The question here is which of 11 crystals of space group P-3m1 has an elastic constant C11 of 201 GPa, within 5 GPa. The elastic constant C11 is calculated for one candidate at a time with r2SCAN+D3(BJ) in the unnamed plane-wave code. Earlier calculations give the formation energy of each candidate, as listed below.

| candidate | formation energy (eV/atom) |
|---|---|
| AlInCu2O4 | -1.70 |
| PtTeSe | -0.40 |
| ScGaAu2O4 | -1.87 |
| NbTeSe | -0.71 |
| PdTeSe | -0.31 |
| GaInCu2O4 | -1.37 |
| ScGaAu2Se4 | -0.75 |
| ScInCu2O4 | -1.96 |
| ScGaAu2S4 | -1.00 |
| LuInCu2O4 | -1.95 |
| ZrTeSe | -1.31 |

As earlier results for crystals of space group P-3m1 show, those with a higher formation energy tend to have a lower elastic constant C11, which serves as a guide in choosing candidates.

1. With ScInCu2O4 as the first candidate, the result is 210 GPa.
2. Since the value is too high, a crystal with a higher formation energy is chosen next. This is ScGaAu2O4, with -1.87 eV/atom, and it gives 233 GPa.
3. Contrary to expectation, the value for ScGaAu2O4 moves away from the target. Clearly formation energy is not the only factor, and the search continues. To bring the value down, the next candidate is GaInCu2O4, whose formation energy is higher at -1.37 eV/atom. The result is 206 GPa.

The tolerance is satisfied, which identifies this crystal as the one the search was looking for.